## Share of Li replaced by Ni as a means of setting the lattice parameter c of Li2TiCoO4 (C2/m)

The aim is to find the share of Li replaced by Ni that brings the lattice parameter c of Li2TiCoO4 (C2/m) to 5.1415 Å with a tolerance of 0.0009 Å. Calculations are carried out at the PET-OMat-S level in UPET. The search is restricted to the discrete settings 0, 8.33, 12.5 and 25 %.

Starting at 0 %, we obtain 5.1527 Å. With the extreme setting yielding an excessive value in the first run, the remaining candidates all lie on a single side. The subsequent calculation at 12.5 % returns 5.1420 Å. The target is reproduced within the tolerance, and the search terminates at this point.